**On finding a specified estimated Vickers hardness among crystals of space group R3m**

The question is which of 12 crystals of space group R3m has an estimated Vickers hardness of 5.6 GPa, within 0.4 GPa. The estimated Vickers hardness is calculated for one candidate at a time with PET-OMat-S in UPET 0.3.1. The bulk modulus of each candidate is known from earlier calculations and is listed in the following table.

```
candidate    bulk modulus (GPa)
B5Sb3As2                 106.18
Ga7Sb6P                   46.49
AlIn4As2P3                57.06
Si6SnC7                  186.21
Al6InSb7                  46.40
Ga4InAs5                  55.76
AlGaIn3Sb5                38.95
AlBSb2                    61.65
AlGa4P3N2                 96.05
AlGa6P4N3                 92.95
Al2Ga2InSb5               42.56
AlInAs2                   56.14
```

Within crystals of space group R3m, those with a higher bulk modulus have in earlier results mostly shown a higher estimated Vickers hardness. The next candidate is chosen with this in mind. AlGa6P4N3 is calculated first and gives 8.4 GPa. The result exceeds the target. The next candidate is therefore AlBSb2, whose bulk modulus is lower at 61.65 GPa. Its result is 5.5 GPa. The crystal sought has thereby been found, after two runs in total.